The transverse speed of sound of crystals that contain cadmium and the selection of a candidate

The question here is which of 8 crystals that contain cadmium has a transverse speed of sound of 1.53 km/s, within 0.03 km/s. The transverse speed of sound is calculated for one candidate at a time with PET-OMat-S in UPET. Listed in the following table is the volume per atom of each candidate, as obtained in earlier calculations.

| candidate | volume per atom (Å³) |
|---|---|
| CdSe (wurtzite) | 29.895 |
| MgCdS2 (P-4m2) | 24.577 |
| Cd4Te3S (Pm-3m) | 27.026 |
| Mg5CdTe5Se (P31m) | 33.503 |
| CdNi2Cu2Ge (P-6m2) | 13.414 |
| MgCd2Te3 (I-4m2) | 35.717 |
| CdTe (zinc blende) | 36.382 |
| Mg7Cd (P-6m2) | 22.270 |

Earlier results for crystals that contain cadmium show that those with a larger volume per atom mostly have a lower transverse speed of sound. This guides the choice among the candidates.

A first calculation for CdSe yields 1.73 km/s.

To bring the value down, the next candidate is Mg5CdTe5Se, whose volume per atom is larger at 33.503 Å³. The result is 1.81 km/s.

With Mg5CdTe5Se, the result departs from the target rather than approaching it, so volume per atom does not account for everything. The search proceeds. Since the value is too high, a crystal with a larger volume per atom is chosen next. This is CdTe, with 36.382 Å³, and it gives 1.52 km/s.

With this result inside the tolerance, the search among crystals ends after three runs.